### Selecting from crystals that contain bismuth by density of states near the Fermi level

The search covers 9 crystals that contain bismuth. Sought: a density of states near the Fermi level of 0.683 states/eV per atom within 0.020 states/eV per atom, calculated with r2SCAN+D4 in VASP, one candidate per run. All structures had been relaxed with PBE+D3(BJ) prior to the calculations. Listed below, the mean atomic mass of every candidate, known beforehand.

| candidate | structure | mean atomic mass (u) |
|---|---|---|
| BiSe | wurtzite | 143.98 |
| AuBiH4 | Cmmm | 68.33 |
| AuBiSeS | R3m | 129.25 |
| BiSe | rock salt | 143.98 |
| AuBiNF | P3m1 | 109.74 |
| Bi2TeO2 | R-3m | 115.51 |
| InBiNF | P3m1 | 89.20 |
| BiSe | P2_1/c | 143.98 |
| BiSbTe4 | P-6m2 | 140.19 |

The choice of candidate relies on earlier results for crystals that contain bismuth, in which a higher mean atomic mass mostly came with a higher density of states near the Fermi level.

1. For AuBiNF, calculated first, the result is 0.385 states/eV per atom.
2. Being below the target, this result points to a crystal with a higher mean atomic mass. BiSe (wurtzite), whose mean atomic mass is 143.98 u, gives 0.676 states/eV per atom.

This crystal meets the target within tolerance, found after two runs. End of search.